# WN (WC type) and the biaxial strain in the (11-20) plane needed for a target density

To find where the density of WN (WC type) comes to 16.47 g/cm³, within 0.02 g/cm³, we vary the biaxial strain in the (11-20) plane and calculate each setting with PBEsol in VASP. Each candidate setting must come from this list: -1.5, -1, -0.5 and 0 %.

A first calculation at 0 % yields 16.26 g/cm³. So far the result is too low, and physics points the way: stretching a crystal usually lowers its density. The search therefore tries -0.5 % and obtains 16.36 g/cm³. A linear estimate places the target around -1.05 %. We take the nearest setting, -1 %, and obtain 16.47 g/cm³. This result lies close enough to the target of 16.47 g/cm³, and the search ends after three runs.

For reference, the table gathers all of these runs in the order they happened.

| strain (%) | density (g/cm³) |
|---|---|
| 0 | 16.26 |
| -0.5 | 16.36 |
| -1 | 16.47 |